**Choice of share of Ni replaced by Co for a target formation energy in Ni2O3 (R-3c)**

At what share of Ni replaced by Co does Ni2O3 (R-3c) have a formation energy of -1.0421 eV/atom, to within 0.0100 eV/atom? I find out with calculations in SIESTA, using PBE. I can only run calculations at the following settings: 0, 25, 50, 75 and 100 %.

A first calculation at 25 % yields -0.8717 eV/atom. That is too high, and one run does not show which way to go, so I make a second run at 0 %. It gives -0.7983 eV/atom. A linear estimate from the last two runs puts the target near 83 %. I run at 75 %, the closest available setting, and get -0.9871 eV/atom. On a straight line through the last two runs the target lies at about 97 %, so I go to 100 %, the nearest setting on offer. It gives -1.0482 eV/atom. This result lies close enough to -1.0421 eV/atom, and the search ends after four runs.